The task was to identify which of 10 crystals that contain caesium has a band gap of 2.95 eV within 0.20 eV. The band gap was computed successively for individual candidates with PBE0 in Quantum ESPRESSO 7.5. These calculations were performed on structures relaxed earlier with r2SCAN.

The candidates and their previously known mean atomic mass are as follows.

```
candidate                  mean atomic mass (u)
CsF (rock salt)                              76
CsRbH2 (P4/mmm)                              55
CsKF2 (P4/mmm)                               53
Cs3YBr6 (Fm-3m)                              97
CsNiF3 (cubic perovskite)                    50
CsRbCd2Br6 (Fm-3m)                           92
Cs3CuO (P6_3/mmc)                            96
CsNa2ScF6 (I4/m)                             34
Cs3AgO (P6_3/mmc)                           105
Cs2TiCl6 (Fm-3m)                             58
```

Among crystals that contain caesium, a higher mean atomic mass has mostly been found together with a smaller band gap in earlier results, and the selection of candidates was guided accordingly.

1. For CsKF2, the first candidate, the calculation yields 7.61 eV.
2. The value lies above the target. The next candidate, Cs3AgO, has a higher mean atomic mass of 105 u and gives 2.98 eV.

This crystal thus satisfies the target of 2.95 eV within the tolerance and is the one sought.